# Tuning the transverse strain of TiH2 (fluorite) by strain along [111] under uniaxial stress

The question is at which strain along [111] under uniaxial stress the transverse strain of TiH2 (fluorite) comes to 1.37 % to within 0.10 %. It is answered by calculations with r2SCAN in VASP. Calculations can be carried out at the following settings only: -2.4, -1.2, +1.2 and +2.4 %.

Run 1, at +2.4 %, gives -1.27 %. At this stage the result is too low, and a crystal that is stretched in one direction usually shrinks across it. Setting -1.2 % is therefore run next. It gives 0.78 %.

Drawing a straight line through the two latest results puts the target near -2.2 %, so the next run is at -2.4 %. It gives 1.34 %. This meets the target of 1.37 % within the tolerance, and the search stops here.